# The density of MgGa2O4 (spinel) as a function of biaxial strain in the (001) plane

The aim is to find, by calculation with GFN1-xTB in tblite, the biaxial strain in the (001) plane for which the density of MgGa2O4 (spinel) equals 4.955 g/cm³ within 0.005 g/cm³. Calculations are available at -3, -2, -1 and 0 % and at no other settings.

A first calculation is made at 0 % and returns 4.898 g/cm³. The value so far is too low. Since stretching a crystal usually lowers its density, the next setting is -1 %, which gives 4.928 g/cm³. Drawing a straight line through the two latest points, one expects the target at roughly -1.9 %. At -2 %, the nearest setting available, the calculation gives 4.958 g/cm³. The target of 4.955 g/cm³ is thereby met within the tolerance, after three runs in all.

In the table below, the runs are listed once more, in the order in which they were performed.

\begin{tabular}{lr}
\hline
strain (\%) & density (g/cm³) \\
\hline
0 & 4.898 \\
-1 & 4.928 \\
-2 & 4.958 \\
\hline
\end{tabular}